The aim is to find the pressure at which the lattice parameter b of CdGeBr2O2 (Pmm2) reaches 3.70 Å, within 0.01 Å. This is determined from PBE+D3(BJ) calculations in VASP. Results can be obtained for 0, 1.5, 3 and 6 GPa, and for no setting in between or beyond.

The search begins at 3 GPa, which gives 3.66 Å.

The next run uses 1.5 GPa and gives 3.68 Å. It was chosen because the value so far is too low and pressure usually shortens the lattice parameters.

A straight line through the last two runs reaches the target at about 0.0 GPa. The nearest available setting is 0 GPa, which gives 3.70 Å.

With this result the target of 3.70 Å is met within the tolerance, after three runs in total.

Runs described in this section are collected below in the order they were carried out.

| pressure (GPa) | b (Å) |
|---|---|
| 3 | 3.66 |
| 1.5 | 3.68 |
| 0 | 3.70 |